## Selection of a crystal with a target phonon-limited resistivity at 300 K from crystals that contain molybdenum

The question addressed here is which of 15 crystals that contain molybdenum has a phonon-limited resistivity at 300 K of 12.48 μΩ cm, within 0.80 μΩ cm. The phonon-limited resistivity at 300 K is calculated with PBEsol in the unnamed code, one candidate at a time.

For each candidate, the Fermi velocity has been obtained in earlier calculations. These values are as follows.

```
candidate  structure  mean Fermi velocity (×10⁵ m/s)
CuPtMo2         Pmm2                           3.723
NiPtMo2         Pmm2                           3.332
TaMo3           Cmmm                           7.157
Ir3Mo          P-6m2                           4.734
NbWMo2          P2/m                           7.531
TaW2Mo        P4/mmm                           7.887
TiTaMo2         P2/m                           3.993
TiNbMo2         Cmmm                           3.953
TaMoC2         P-3m1                           3.936
Mo2GeC         P-6m2                           4.417
PtMo            Pmma                           3.781
TaNbMo2         Cmm2                           6.151
Mo2AsP         P-6m2                           5.782
TiVIrMo        F-43m                           3.208
Al2PtMo       P4/mmm                           3.607
```

The choice is guided by earlier results for crystals that contain molybdenum, in which those with a higher Fermi velocity mostly have a lower phonon-limited resistivity at 300 K.

1. A first calculation for TiTaMo2 yields 17.92 μΩ cm.
2. As the value exceeds the target, the next candidate is chosen with a higher Fermi velocity. This is Mo2GeC (4.417 ×10⁵ m/s), which yields 21.14 μΩ cm.
3. For Mo2GeC, the result deviates further from the target, which the rule of thumb does not predict. Factors other than the Fermi velocity evidently contribute, and the search continues. With the value too high, Mo2AsP is chosen next for its higher Fermi velocity of 5.782 ×10⁵ m/s. Its result is 12.46 μΩ cm.

This crystal is therefore the one sought, and the search ends.